A target mean nearest-neighbour distance among crystals of space group R-3 that contain oxygen

Task: among 13 crystals of space group R-3 that contain oxygen, find one whose mean nearest-neighbour distance is 1.986 Å, within 0.010 Å. Candidates are computed one after another. We use rigid-ion Morse in LAMMPS 22 Jul 2025. The following table shows the mean atomic mass for each candidate. These values are known in advance.

```
candidate     mean atomic mass (u)
ZrTiZn2O6                    36.58
CoSnO3                       45.13
SrSnO3                       50.87
CaSnO3                       41.36
ZnSiO3                       28.29
Ba2Zr2Ti3O12                 41.72
Sc4Ti3O12                    27.13
Zr3SnO8                      43.36
NiSnO3                       45.08
TiSn3O8                      44.33
Ti3SiO8                      24.97
MgTiO3                       24.03
MgSiO3                       20.08
```

For crystals of space group R-3 that contain oxygen, mean atomic masses and mean nearest-neighbour distances mostly rise together in earlier results. So a higher mean atomic mass points to a larger mean nearest-neighbour distance. The choice follows this rule.

First candidate: CaSnO3, with a mean nearest-neighbour distance of 2.084 Å. The result lies above the target. So we move to a lower mean atomic mass. ZrTiZn2O6, with 36.58 u, gives 1.984 Å. That is the crystal we wanted. The search took two runs.